We have been determining, by calculation with PBEsol in GPAW 26.7.0, which thickness of a film with (11-20) faces gives GeS (R3m) an electron affinity of 4.09 eV to within 0.01 eV. The calculations could only be carried out at 3.8, 7.5, 11.3 and 15 Å, so the answer has to be read from these settings.

The search opened with a run at 3.8 Å, which gave 3.95 eV. After the first run, made at an extreme of the range, came out too low, the direction of the search was fixed, and the following run at 7.5 Å produced 4.03 eV. The direction was right but the step was too small, so the following run went further, to 11.3 Å, where we found 4.09 eV. Since this is within the tolerance, the search was complete.